## Search for a target minimum direct gap among crystals of space group Cm

This section searches 12 crystals of space group Cm for a crystal with a minimum direct gap of 1.590 eV, allowing a deviation of 0.090 eV. Calculations with SCAN in VASP are carried out for one candidate after another. The crystal structures were relaxed beforehand with a different method, PBEsol. Each candidate's mean atomic mass is known beforehand and appears in the following table.

```
candidate    mean atomic mass (u)
Al2BAsN4                       24
Al2GaIn2P5                     51
Ta2NbAsO10                     49
Cd4HgSe5                      105
Al4InSb5                       83
Al3InSn2O8                     40
YScGaN3                        41
Al2GaIn2Sb5                    96
ZnCd4SeS4                      72
Ge3TeSeS                       76
Al2GaIn2As5                    73
AlInO3                         38
```

The choice is guided by earlier results for crystals of space group Cm, in which a higher mean atomic mass was mostly accompanied by a smaller minimum direct gap.

1. The first calculation is made for Al2GaIn2Sb5 and yields 0.503 eV.
2. The result lies below the target, so the search turns to ZnCd4SeS4, whose mean atomic mass of 72 u is lower. Its calculated value is 1.458 eV.
3. Since the result is below the target, a crystal with a lower mean atomic mass is chosen next. This is Al2GaIn2P5, whose mean atomic mass is 51 u, and its result is 2.103 eV.

The search ended without a match. Judging from the results so far and the rule that guided the search, the sought crystal should have a mean atomic mass between 51 u and 72 u, but none of the untried candidates falls in that range. The closest result, 1.458 eV, belonged to ZnCd4SeS4.